The question addressed is at which pressure the mean nearest-neighbour distance of ScGaN2 (P4/mmm) comes to 2.176 Å, within 0.002 Å. It is answered with r2SCAN calculations in GPAW. Only the settings 0, 3, 6 and 12 GPa are available for runs.

At 0 GPa, a value of 2.189 Å is obtained in the first run.

The value obtained so far is too high. Since pressure usually brings the atoms closer together, 3 GPa was run next, and 2.180 Å was obtained.

The last step went the right way but not far enough, so 6 GPa, further on, is run next. It gives 2.171 Å.

The search ends without a setting being found. The results for 3 GPa and 6 GPa, which are neighbours among the available settings, enclose 2.176 Å, yet both lie outside the tolerance. 3 GPa comes closest, at 2.180 Å. By linear interpolation, 2.176 Å would be reached at about 4.3 GPa.